**Volume per atom of TiMoTe2S2 (P-6m2) as a function of biaxial strain in the (0001) plane**

Which biaxial strain in the (0001) plane brings the volume per atom of TiMoTe2S2 (P-6m2) to 21.08 Å³, within 0.04 Å³? LDA calculations in CP2K 2026.2 are made at several settings to find out. Runs are available only at -1.5, -0.75, 0, +0.75 and +1.5 %.

A first calculation at 0 % yields 20.68 Å³. It is known that stretching a crystal usually gives it more volume. The value so far being too low, +0.75 % was chosen next and gave 20.88 Å³. A linear estimate points to roughly +1.50 %, so the next run is at the nearest setting, +1.5 %. It gives 21.10 Å³. The target of 21.08 Å³ is met within the tolerance, and the search is complete.